### Adjustment of biaxial strain in the (110) plane to set the in-plane stress of SnO2 (rutile)

At which biaxial strain in the (110) plane does the in-plane stress of SnO2 (rutile) come to 5.298 GPa, within 1.000 GPa? Runs with r2SCAN in VASP were made to find out. The set of settings was fixed in advance at -2, -1, +1 and +2 %, so runs could be made at these values only.

At -2 %, the first run gave -12.206 GPa. The value so far was too low. Since more stretching needs more tensile stress, the next run used -1 %, which gave -5.784 GPa.

A linear estimate from the last two runs put the target at about +0.7 %. The run was made at +1 %, the nearest available, and gave 5.202 GPa. The value lay within the tolerance, which ended the search.